Among 10 crystals that contain iridium, we want one whose degree of spin polarisation near the Fermi level is 35.03 %, within 1.00 %. The degree of spin polarisation near the Fermi level comes from r2SCAN calculations in VASP, one crystal at a time. The structures used here come from an earlier relaxation with PBE, which is another method.

We already know the mean atomic mass of all candidates. The table gives it.

```json
[
  {"candidate": "AlCo2Ir", "structure": "P4/mmm", "mean atomic mass (u)": 84},
  {"candidate": "CoIr", "structure": "R-3m", "mean atomic mass (u)": 126},
  {"candidate": "CuAgPtIr", "structure": "P3m1", "mean atomic mass (u)": 140},
  {"candidate": "Al4CoRhIr2", "structure": "P4/mmm", "mean atomic mass (u)": 82},
  {"candidate": "Co2IrRu", "structure": "C2/m", "mean atomic mass (u)": 103},
  {"candidate": "FePt2Ir", "structure": "Heusler", "mean atomic mass (u)": 160},
  {"candidate": "CoIrMo6", "structure": "Pm-3", "mean atomic mass (u)": 103},
  {"candidate": "CoIrRu", "structure": "Imm2", "mean atomic mass (u)": 117},
  {"candidate": "FeIr3", "structure": "Cu3Au type", "mean atomic mass (u)": 158},
  {"candidate": "Mn3Al3Ir2", "structure": "P-6m2", "mean atomic mass (u)": 79}
]
```

Which candidate comes next? For crystals that contain iridium, earlier results help. A higher mean atomic mass there mostly means a lower degree of spin polarisation near the Fermi level.

For AlCo2Ir, the first candidate, the degree of spin polarisation near the Fermi level is 30.16 %. The result is too low. Next comes a crystal with a lower mean atomic mass. We take Mn3Al3Ir2 (79 u) and get 60.52 %. We draw a straight line through the last two results. It points to a mean atomic mass of about 83 u. The closest remaining crystal is Al4CoRhIr2 (82 u). Its result is 34.35 %. The search ends here, after three runs. This is the crystal we looked for.